**Selecting from crystals that contain zinc by density**

Among 12 crystals that contain zinc, we seek a density of 4.974 g/cm³, allowing a deviation of 0.070 g/cm³. Calculations with PET-OMat-S in UPET 0.3.1 proceed one candidate at a time. Before any calculation, we have the mean atomic mass of every candidate, as follows.

\begin{tabular}{lr}
\hline
candidate & mean atomic mass (u) \\
\hline
Li2Zn2AsP (P-4m2) & 42 \\
Cu2ZnSnS4 (I-42m) & 55 \\
MgZnCd2Te4 (Pmm2) & 103 \\
Mg6Zn2BN (P4/mmm) & 30 \\
Cs2ZrZn3F12 (R-3m) & 43 \\
Zn2Cd5S7 (R3m) & 66 \\
Zn5CdP4 (P-42m) & 56 \\
ZnPbTe2 (P6\_3mc) & 132 \\
ZnCuS2 (P3m1) & 48 \\
YZnSiN3 (Cc) & 37 \\
ZnHgTeSe (P3m1) & 118 \\
ZnCu2GeSe4 (I-42m) & 73 \\
\hline
\end{tabular}

Earlier calculations on crystals that contain zinc reveal a trend: the crystals with a higher mean atomic mass mostly show a higher density as well. The search follows this trend.

A first calculation, for Mg6Zn2BN, returns 2.888 g/cm³.

The value lies below the target. We therefore choose MgZnCd2Te4, with a higher mean atomic mass of 103 u, and obtain 5.022 g/cm³.

The result meets the target of 4.974 g/cm³, so this crystal is the one sought.